This part of the report searches 13 films with (11-20) faces for one with an electron affinity of 4.220 eV, within 0.090 eV, and the electron affinity of each candidate is calculated in turn with PBE in GPAW 26.7.0.

The table below gives the band gap for each candidate, taken from earlier calculations.

```
candidate,crystal structure,film,band gap (eV)
Zn2CdTe3(11-20),P3m1,6.7 Å,1.632
ZnCdSeS(11-20),R3m,4.1 Å,2.248
Ga2SiTe(11-20),P3m1,4.1 Å,1.435
Li4SeS(11-20),R-3m,10.4 Å,3.153
Cd2SeS(11-20),R-3m,8.0 Å,0.256
CdSnTe3(11-20),R3m,4.4 Å,1.085
CdSnTeSe(11-20),R3m,8.7 Å,0.744
LiHF2(11-20),R-3m,4.6 Å,7.177
GaInAs2(11-20),R3m,10.6 Å,0.727
MgZnO2(11-20),R3m,9.8 Å,1.862
InP(11-20),wurtzite,14.7 Å,1.036
LiGaAsI(11-20),R3m,10.4 Å,1.047
CaIF(11-20),P6_3/mmc,5.5 Å,3.853
```

For films with (11-20) faces, earlier results indicate that a larger band gap usually goes together with a smaller electron affinity. This helped in deciding which candidate to try. The first calculation was done for Li4SeS(11-20), and the result is 2.112 eV. As this is too low, a crystal with a smaller band gap was needed, so Cd2SeS(11-20) (band gap of 0.256 eV) came next and gave 4.923 eV. A linear estimate from the last two results places the target near a band gap of 0.981 eV. Among the candidates left, InP(11-20) is closest at 1.036 eV, and its result is 4.195 eV. That is within the tolerance, which identifies this crystal as the one being searched for.